At which share of Se replaced by Te does the mean nearest-neighbour distance of GaIn5Se6 (single layer) reach 2.717 Å, within 0.008 Å? PBEsol calculations in GPAW are used to find out. Calculations are available only at 0, 16.7, 66.7, 83.3 and 100 %.

At 100 %, the first calculation yields 2.740 Å. Too high a value from the first run, made at the outermost setting, leaves one side to search. Running 83.3 % next yields 2.716 Å. This meets the target within the tolerance, which ends the search. Exactly 2.717 Å would lie at about 84.0 %, interpolated between the runs.